# Finding the thickness of a film with (110) faces that gives FeCoPd (I4mm) the wanted density of states near the Fermi level

For FeCoPd (I4mm), we search for the thickness of a film with (110) faces that gives a density of states near the Fermi level of 1.081 states/eV per atom within 0.001 states/eV per atom, calculating each setting with PBEsol in SIESTA. Keep in mind that calculations are available only at 3.9, 5.8, 7.8 and 9.7 Å, so the answer has to be one of these settings.

We start at 7.8 Å and obtain 1.078 states/eV per atom. The value is below the target. With only one point we cannot yet tell the direction, so we try 3.9 Å, which gives 1.148 states/eV per atom. We now know the target lies between 3.9 Å and 7.8 Å. Trying 5.8 Å in that interval, we find 1.081 states/eV per atom. This meets the target of 1.081 states/eV per atom within the tolerance, so no further runs are needed.

For reference, here are all the runs in the order they were carried out.

| thickness (Å) | DOS within 0.2 eV of the Fermi level (states/eV per atom) |
|---|---|
| 7.8 | 1.078 |
| 3.9 | 1.148 |
| 5.8 | 1.081 |